Selection from crystals that contain titanium by formation energy

Calculations with MACE-MPA-0 (MACE) were run on one candidate after the other to find which of 9 crystals that contain titanium has a formation energy of -2.78 eV/atom, with a tolerance of 0.10 eV/atom.

From earlier calculations, the mean nearest-neighbour distance is already known for every candidate. These values are collected below.

| candidate | structure | mean nearest-neighbour distance (Å) |
|---|---|---|
| TiNbSi4 | I4/mmm | 2.580 |
| Sc2TiSnO7 | Cm | 1.927 |
| HfTiNb2Si8 | Imm2 | 2.522 |
| Ti4Pt4Si3Ge | P-43m | 2.553 |
| Ca3Ti2SnO9 | Cm | 1.990 |
| TiTaNbC3 | Imm2 | 2.200 |
| TiSnAs2Se2 | Imm2 | 2.602 |
| Y2Ti2O7 | C2/m | 1.923 |
| Ti4AlN5 | C2/m | 2.059 |

For crystals that contain titanium, earlier results indicate that the formation energy is mostly higher where the mean nearest-neighbour distance is larger. This relation was used to choose candidates.

First in line is TiSnAs2Se2, yielding -0.43 eV/atom.

Too high. A crystal with a smaller mean nearest-neighbour distance is chosen, Ti4AlN5 (2.059 Å), and gives -1.62 eV/atom.

As the value is above the target, Y2Ti2O7 is chosen next for its smaller mean nearest-neighbour distance of 1.923 Å, and it gives -3.50 eV/atom.

Next, Ca3Ti2SnO9 is chosen, since its mean nearest-neighbour distance of 1.990 Å lies nearest to 1.975 Å, where a straight line through the last two results meets the target. It gives -2.93 eV/atom.

At the end of the search, no candidate matched. The results so far, combined with the rule that guided the selection, narrow the expected mean nearest-neighbour distance to values between 1.990 Å and 2.059 Å. No candidate left untried falls within these bounds. The closest result, -2.93 eV/atom, was obtained for Ca3Ti2SnO9 over four runs in total.